Biaxial strain in the (10-10) plane as a means of setting the minimum direct gap of SiC (wurtzite)

The aim is to find, by calculation with r2SCAN in VASP, the biaxial strain in the (10-10) plane for which the minimum direct gap of SiC (wurtzite) equals 4.266 eV within 0.010 eV. For the structures themselves, a prior relaxation with PBEsol was used. Calculations are available at 0, +1.5, +3 and +4.5 % and at no other settings.

We begin at 0 %, where the calculation yields 4.482 eV. Too high a value from the first run, made at the end of the available range, leaves only one direction open. The next run therefore uses +1.5 % and gives 4.412 eV.

According to a straight line through the two most recent results, the target lies at about +4.6 %. Since the nearest setting available is +4.5 %, the next run is made there and gives 4.267 eV. With this result inside the tolerance, the search stops here, having taken three runs.